The question is at which share of O replaced by N the lattice parameter a of AlGaO3 (P2_1) equals 5.62 Å, to within 0.01 Å. It is answered by PBEsol calculations carried out in VASP 6.6.1. Runs are available only at the following settings: 0, 5.56, 8.33 and 16.67 %.

Starting at 8.33 %, the result is 5.68 Å. This is above the target. One run does not show in which direction to move, so a second run is made at 0 %. It gives 5.62 Å. This meets the target: at 0 % the value is 5.62 Å. The search used two runs.